Screening of point defects in crystals that contain mercury for change in volume per atom

Among 10 point defects in crystals that contain mercury, a crystal is sought whose change in volume per atom equals 4.12 %, within 0.20 %. Each candidate is calculated in turn with r2SCAN+rVV10 in the unnamed code. Earlier calculations give the distance to the site's neighbours of each candidate, as listed below.

| candidate | crystal structure | defect | mean distance to neighbours (Å) |
|---|---|---|---|
| GaCuHg2S4 | I-4 | In-doped, cell of 32 atoms | 2.51 |
| Ag2HgSiSe2S2 | C2 | O-doped, cell of 32 atoms | 1.59 |
| CdHg3Te4 | P-43m | 12.5% As | 2.57 |
| HgSe | P3_221 | Ge-doped, cell of 24 atoms | 2.65 |
| Ag2HgGeTe3S | Cm | Cl-doped, cell of 32 atoms | 2.63 |
| MgZn2Hg3O6 | P3m1 | Ga-doped, cell of 36 atoms | 1.88 |
| MgZn2HgTe4 | P-4m2 | Cu-doped, cell of 32 atoms | 2.57 |
| GaCuHg2Se4 | I-4 | Sn-doped, cell of 40 atoms | 2.63 |
| HgO | P3_221 | Co-doped, cell of 24 atoms | 1.90 |
| HgS | zinc blende | 12.5% Pb | 2.76 |

Guided by earlier results for point defects in crystals that contain mercury, in which a larger distance to the site's neighbours mostly came with a larger change in volume per atom, the search picks its candidates accordingly. For the first candidate, Cl-doped Ag2HgGeTe3S, the change in volume per atom comes out as 2.45 %. A larger distance to the site's neighbours is needed after this low result, and HgS with 12.5% Pb, at 2.76 Å, is calculated next, giving 4.06 %. Since its value falls within the tolerance, this crystal is the one sought.